**Finding a target maximum zone-centre phonon frequency without LO shift among crystals with the Heusler structure that contain rhenium**

This search covers 9 crystals with the Heusler structure that contain rhenium. The target is a maximum zone-centre phonon frequency without LO shift of 228.0 cm⁻¹, within 4.0 cm⁻¹. We run PBEsol in VASP for one candidate at a time. For each candidate, the volume per atom is known from earlier work. Here are the values.

| candidate | volume per atom (Å³) |
|---|---|
| V2RuRe | 13.35 |
| GaCo2Re | 12.23 |
| Co2ReSi | 11.68 |
| Ru2ReSi | 13.54 |
| Ni2ReSn | 13.62 |
| Mn2ReSi | 11.60 |
| Fe2ReSi | 11.65 |
| GaCoRe2 | 13.14 |
| Ta2RuRe | 15.71 |

Earlier results for crystals with the Heusler structure that contain rhenium show a pattern. Those with a larger volume per atom mostly have a lower maximum zone-centre phonon frequency without LO shift. This guides our choice.

The search begins with GaCoRe2, which gives 245.0 cm⁻¹.

The result is too high. Next comes a crystal with a larger volume per atom. We take Ni2ReSn (13.62 Å³) and get 195.0 cm⁻¹.

A straight line through the last two results puts the target at a volume per atom of about 13.30 Å³. Of the crystals left, V2RuRe comes nearest, with 13.35 Å³. It gives 246.6 cm⁻¹.

A straight line through the last two results reaches the target at a volume per atom of about 13.45 Å³. The nearest remaining candidate is Ru2ReSi, with 13.54 Å³. We get 226.7 cm⁻¹.

So this crystal is the one we wanted. We stop.